**Picking a crystal by its bulk modulus from crystals of four elements**

The task: among 13 crystals of four elements, find one with a bulk modulus of 141.3 GPa, within 4.0 GPa. Each candidate takes a WC calculation in SIESTA 5.4.2, run one after another. Earlier calculations give the formation energy of each candidate:

```json
[
  {"candidate": "TaNbP2O10", "structure": "P4mm", "formation energy (eV/atom)": -2.54},
  {"candidate": "KLaTi2O6", "structure": "Fm-3m", "formation energy (eV/atom)": -3.31},
  {"candidate": "GaIn2SbAs2", "structure": "Imm2", "formation energy (eV/atom)": -0.19},
  {"candidate": "ZnCu2SiS4", "structure": "I-4", "formation energy (eV/atom)": -0.66},
  {"candidate": "LiAgSnSb2", "structure": "P-4m2", "formation energy (eV/atom)": -0.10},
  {"candidate": "In6SbAs2P3", "structure": "P31m", "formation energy (eV/atom)": -0.15},
  {"candidate": "SrCaPCl", "structure": "P4/mmm", "formation energy (eV/atom)": -1.73},
  {"candidate": "SrCaPI", "structure": "P4/mmm", "formation energy (eV/atom)": -1.36},
  {"candidate": "MgZn2CdSe4", "structure": "P-42m", "formation energy (eV/atom)": -0.75},
  {"candidate": "MgHgPb2As4", "structure": "I-4", "formation energy (eV/atom)": 0.00},
  {"candidate": "GaInBiAs", "structure": "Pmm2", "formation energy (eV/atom)": -0.05},
  {"candidate": "Ba2ZrPbO6", "structure": "P4/mmm", "formation energy (eV/atom)": -2.67},
  {"candidate": "Zn2HgTe2Se", "structure": "P3m1", "formation energy (eV/atom)": -0.27}
]
```

Earlier results for crystals of four elements show that those with a higher formation energy mostly have a lower bulk modulus. We use this to guide the choice. The first candidate is SrCaPI, with a bulk modulus of 40.6 GPa. This lies below the target. A crystal with a lower formation energy comes next, namely KLaTi2O6 (−3.31 eV/atom), and the result is 196.9 GPa. From the last two results, a linear estimate gives a formation energy of about −2.62 eV/atom. We take Ba2ZrPbO6, the nearest remaining crystal at −2.67 eV/atom, and get 137.8 GPa. This is the crystal we were looking for.